## A target effective hole mass among crystals that contain scandium

Using GPAW and PBE, the effective hole mass of 13 crystals that contain scandium is calculated one candidate at a time until a value of 0.887 mₑ within 0.080 mₑ is found. Before these calculations, the structures were relaxed with PBEsol.

Values of band gap from earlier calculations are available for all candidates. They are given below.

```
candidate   structure  band gap (eV)
ScAl2InSb4       Pmm2            0.7
Sc3Ga2InN6       P2/m            1.2
LuScGa2O6       P-3m1            2.6
YScAl2N4         Pmm2            0.8
ScAlN2          P-4m2            2.1
LuScTaNbO8         P2            3.7
Sc2AlBiO6          Cm            1.8
ScAlIn2As4       P3m1            0.6
ScAl2GaN4       P-42m            3.0
ScInN2          I-42d            1.9
Lu2ScTaO7        Ama2            3.4
ScAlGa2S6          R3            1.5
ScAl2InO6          R3            3.5
```

For crystals that contain scandium, earlier results indicate that the effective hole mass is mostly larger where the band gap is larger. Candidates are chosen accordingly.

For LuScGa2O6, the first candidate, an effective hole mass of 1.189 mₑ is obtained.

A smaller band gap is sought because the last value is too high. The candidate ScAlN2 (2.1 eV) is taken and gives 1.910 mₑ.

The result for ScAlN2 moved away from the target, against the rule of thumb, so the band gap is not all that counts. The search is continued. As the last value lies above the target, ScAlIn2As4, with a smaller band gap of 0.6 eV, follows. It yields 0.209 mₑ.

The last two results, joined by a straight line, point to a band gap of about 1.2 eV. The candidate Sc3Ga2InN6, with 1.2 eV, lies closest and gives 0.598 mₑ.

A straight-line estimate through the last two results gives a band gap of about 1.6 eV. The nearest remaining candidate, ScAlGa2S6 at 1.5 eV, yields 0.889 mₑ.

This crystal is therefore the one sought, and the search ends after five runs.